For HfTi3Se8 (C2/m), the biaxial strain in the (001) plane giving a mean nearest-neighbour distance of 2.5196 Å within 0.0006 Å is searched for, using PET-MAD-S 1.6 as implemented in UPET. The settings considered here are restricted to -0.75, 0, +0.75 and +1.5 %.

The first run, at 0 %, yields 2.5158 Å. It is known that stretching a crystal usually moves its atoms apart. With the current value too low, the calculation was therefore repeated at +1.5 %, which yielded 2.5234 Å. A straight line through the last two runs reaches the target at about +0.75 %. The nearest available setting, +0.75 %, gives 2.5194 Å. With this value, the target of 2.5196 Å is met within the tolerance, so the search was ended after three runs.